This example shows how to search for the pressure that brings the shortest interatomic distance of InAs (zinc blende) to 2.529 Å, within 0.010 Å. Each run is a PBEsol calculation in the unnamed plane-wave code. Only the following settings are available for the runs: -1, 0, 2.1, 4.5, 9, 22.5 and 30 GPa.

We begin at 0 GPa, which gives 2.636 Å. At the moment the value is too high. It helps to recall that pressure usually brings the atoms closer together. Following this, we choose 9 GPa, and the result is 2.531 Å. This is near enough to 2.529 Å, so we stop after two runs.